# Crystals that contain selenium: search for a prescribed band gap

Calculations with B3LYP in VASP 6.6.1 are carried out on 13 crystals that contain selenium, one at a time, to find one with a band gap of 0.825 eV, within 0.100 eV. Prior to these calculations, all structures were relaxed with PBEsol. The following table lists the candidates and their known mean atomic mass.

<table>
<tr><th>candidate</th><th>structure</th><th>mean atomic mass (u)</th></tr>
<tr><td>Sn4TeSeS6</td><td>R3m</td><td>72.81</td></tr>
<tr><td>Mg3Te2Se</td><td>I-4m2</td><td>67.85</td></tr>
<tr><td>MgCr4CdSe8</td><td>F-43m</td><td>69.75</td></tr>
<tr><td>Cd5SeS4</td><td>I-4m2</td><td>76.93</td></tr>
<tr><td>Mg2Zn2Te3Se</td><td>Pm</td><td>80.14</td></tr>
<tr><td>CdPb3Se4</td><td>R-3m</td><td>131.24</td></tr>
<tr><td>Sn2SeS3</td><td>R-3m</td><td>68.76</td></tr>
<tr><td>SnSe2O6</td><td>P2_1/c</td><td>41.41</td></tr>
<tr><td>Cr2CdSe4</td><td>spinel</td><td>76.04</td></tr>
<tr><td>Ga2SeS2</td><td>Cc</td><td>56.51</td></tr>
<tr><td>Zn2SeS</td><td>R3m</td><td>60.45</td></tr>
<tr><td>CuSeCN</td><td>R3m</td><td>42.13</td></tr>
<tr><td>Hg4TeSeS2</td><td>P-4m2</td><td>134.13</td></tr>
</table>

Previous calculations on crystals that contain selenium show a tendency for the band gap to be smaller when the mean atomic mass is higher. This tendency informs the choice of the next candidate.

The first candidate is Mg3Te2Se, whose band gap comes out as 3.509 eV.

The value lies above the target. The search therefore moves to Hg4TeSeS2, whose mean atomic mass of 134.13 u is higher, and obtains 0.000 eV.

As the result is too low, a candidate with a lower mean atomic mass is taken next. For CdPb3Se4 (131.24 u), the calculation gives 1.266 eV.

The search ends without a match. Based on the results so far and the rule that guided the search, the wanted crystal should have a mean atomic mass between 131.24 u and 134.13 u, but none of the remaining candidates falls in that interval. After three runs, the closest result was that of CdPb3Se4, at 1.266 eV.